The task is to find which of 9 crystals of space group P4/mmm that contain oxygen reaches a band gap of 1.280 eV ±0.100 eV. Candidates are run one by one with r2SCAN+D3(BJ) in the unnamed code. Each candidate's formation energy, from earlier calculations:

| candidate | formation energy (eV/atom) |
|---|---|
| Ca2TaAlO6 | -3.320 |
| GaAuO2 | -0.500 |
| AlAuO2 | -1.216 |
| BaCaZr2O6 | -3.545 |
| BaSnTeO2 | -1.276 |
| SrZrSO2 | -3.016 |
| LaTi2CuO6 | -2.935 |
| InAuO2 | -0.352 |
| LaHf2CuO6 | -3.088 |

Going by past results for crystals of space group P4/mmm that contain oxygen, those with a higher formation energy mostly show a smaller band gap, and the candidate is chosen accordingly.

The first candidate is InAuO2, with a band gap of 0.000 eV.

Too low. A lower formation energy should help, so the next candidate is BaSnTeO2, with a formation energy of -1.276 eV/atom. It gives 0.000 eV.

Fell short. Next, LaTi2CuO6, whose formation energy is lower at -2.935 eV/atom, gives 1.258 eV.

That is the one, so no further candidates need to be checked.